### Searching crystals that contain cobalt for a wanted density

Which of these 9 crystals that contain cobalt has a density of 8.12 g/cm³, within 0.10 g/cm³? I answered this with PBE calculations in GPAW, one candidate after another. I already have the mean atomic mass for all candidates, as follows.

```
candidate   structure  mean atomic mass (u)
HfCo6Ge6       P6/mmm                    74
CoCuSnBi         P3m1                   113
HfCo2Si2       I4/mmm                    71
FeCo3O8           R-3                    30
MnFeCo3Ni3       P4mm                    58
CoAgRu2        P6/mmm                    92
CoNiPdPt         P4mm                   105
InFeCo2        P4/mmm                    72
Al5Co          P4/mmm                    32
```

Among crystals that contain cobalt, a higher mean atomic mass has mostly gone with a higher density in earlier results, so I let that guide which candidate to try.

Starting with CoNiPdPt, I obtain a density of 13.01 g/cm³. To bring the value down I go to a lower mean atomic mass: MnFeCo3Ni3 at 58 u gives 8.55 g/cm³. That is too high, so I take a crystal with a lower mean atomic mass: Al5Co, with 32 u. It gives 3.61 g/cm³. The search did not reach 8.12 g/cm³. Based on what I have computed and on the rule behind the search, the mean atomic mass should be somewhere between 32 u and 58 u. None of the untested candidates lies in that range. My closest result is 8.55 g/cm³, which I obtained for MnFeCo3Ni3.